# Screening crystals that contain antimony by mean nearest-neighbour distance

Which of 9 crystals that contain antimony has a mean nearest-neighbour distance of 2.9168 Å, within 0.0500 Å? We calculate the mean nearest-neighbour distance with PBE+D3(BJ) in Quantum ESPRESSO, one candidate at a time.

For each candidate, the table gives the known mean atomic mass.

```
candidate,structure,mean atomic mass (u)
B5Sb3N8,P3m1,33
Bi2Sb6Te10SeS,Pm,127
SrSbSe2F,P4/nmm,77
BiSbTe,P3m1,153
B4SbN3,P-6m2,26
BiSb3Te6,R3m,134
AlGaSbAs,P3m1,73
Sb2Se,P4/nmm,107
SbCl3,R-3,57
```

The choice follows a trend seen in earlier results for crystals that contain antimony. Those with a higher mean atomic mass mostly have a larger mean nearest-neighbour distance.

First we calculate BiSb3Te6, which gives a mean nearest-neighbour distance of 3.0483 Å.

Since the value lies above the target, we move to a lower mean atomic mass and take Bi2Sb6Te10SeS, at 127 u. It yields 3.0037 Å.

We need a lower value, so we choose Sb2Se, with a lower mean atomic mass of 107 u. Its result is 2.9348 Å.

This is the crystal we are looking for, so the search stops here.